Reaching a chosen maximum zone-centre phonon frequency without LO shift in SiSnC2 (P-4m2) by adjusting biaxial strain in the (110) plane

The question here concerns SiSnC2 (P-4m2): what biaxial strain in the (110) plane brings its maximum zone-centre phonon frequency without LO shift to 666.5 cm⁻¹, give or take 3.0 cm⁻¹? Calculations with MACE-MPA-0, carried out in MACE, provide the answer. The settings available for the runs are limited to -3, -1.5, 0, +1.5 and +3 %.

The search opens with a run at 0 %, and the result is 637.5 cm⁻¹.
So far the value is below the target. To learn which way to go, we make a second run at -1.5 %, and it returns 650.6 cm⁻¹.
A linear estimate from the last two runs places the target at roughly -3.3 %, so the next run is at the nearest available setting, -3 %. It gives 664.4 cm⁻¹.
That is within the tolerance around the target of 666.5 cm⁻¹, which brings the search to an end.

All of the calculations mentioned above appear in the table below, listed in the order in which they were run.

| strain (%) | max. phonon at Γ, no LO shift (cm⁻¹) |
|---|---|
| 0 | 637.5 |
| -1.5 | 650.6 |
| -3 | 664.4 |